# Finding the biaxial strain in the (11-20) plane at which NbN (NiAs type) reaches a given volume per atom

The task is to find the biaxial strain in the (11-20) plane for which the volume per atom of NbN (NiAs type) equals 10.425 Å³, allowing 0.020 Å³. Runs are done with PBE in CP2K. We are restricted to -3, -2, -1 and 0 %. Any other setting cannot be run.

The first calculation, at 0 %, comes out at 10.847 Å³. As the value is too high and stretching a crystal usually gives it more volume, the search moves to -2 %. This gives 10.559 Å³. The last two runs, joined by a straight line, meet the target at roughly -2.9 %. Using -3 %, the nearest available, gives 10.421 Å³. This is close enough to 10.425 Å³, so the search ends here, after three runs.